Which of 10 single layers has an in-plane Young's modulus within 5.0 N/m of 184.2 N/m? Candidates are calculated one by one with PBE in VASP 6.6.1. Earlier calculations provide the mean nearest-neighbour distance of all candidates. They are collected in the table below.

| candidate | mean nearest-neighbour distance (Å) |
|---|---|
| HfSe2 | 2.68 |
| AlB2N3 | 1.52 |
| ZrS2 | 2.57 |
| ZrSe2 | 2.71 |
| Al2BN3 | 1.58 |
| GaSe | 2.47 |
| SnPbAs2 | 2.69 |
| TiSe2 | 2.56 |
| ScCl3 | 2.51 |
| MgI2 | 2.95 |

The candidates are single layers. For such single layers, earlier results link a larger mean nearest-neighbour distance with a lower in-plane Young's modulus in most cases. The choice relies on this link. The first candidate is ScCl3, with an in-plane Young's modulus of 19.2 N/m. Since the value is below the target, a crystal with a smaller mean nearest-neighbour distance is chosen next. This is AlB2N3 (1.52 Å), which gives 185.5 N/m. This crystal is the one that was looked for, and the search ends here.